Which of 14 crystals of 5 elements has a band gap of 0.67 eV, within 0.06 eV? The band gap is calculated with r2SCAN+D3(BJ) in VASP, one candidate at a time. Each candidate's mean atomic mass is known beforehand and given below.

| candidate | mean atomic mass (u) |
|---|---|
| NiH12C12N2Cl4 (P-1) | 12 |
| TeH2C6S2I2 (P-1) | 40 |
| ZrHfTeSeS2 (Pm) | 90 |
| ZrHf2Te4SeS (Cm) | 119 |
| H5C9SClO (P-1) | 12 |
| TiMoTeSe2S (Pm) | 77 |
| Hf2WMoSe3S5 (Pm) | 86 |
| H5SeC9ClO (P-1) | 14 |
| H2C9S2I2N2 (P-1) | 27 |
| Bi3SbTe3SeS2 (Cm) | 127 |
| ReWMo2P4I4 (Pm) | 99 |
| W3MoTe2Se3S3 (Pm) | 103 |
| Bi3SbTe2Se2S2 (Cm) | 123 |
| CuPbH12N2O6 (P-1) | 18 |

The choice is guided by earlier results for crystals of 5 elements: a higher mean atomic mass mostly means a smaller band gap. First: Bi3SbTe2Se2S2, giving 0.32 eV. Below the target, so a lower mean atomic mass is needed: ReWMo2P4I4, at 99 u, gives 0.00 eV. ReWMo2P4I4 contradicts the rule of thumb, moving away from the target. The mean atomic mass is not all that counts, and the search goes on. Since the value falls short of the target, TeH2C6S2I2 is chosen next for its lower mean atomic mass of 40 u. Result: 0.65 eV. This matches 0.67 eV within the tolerance, so this crystal is the one looked for.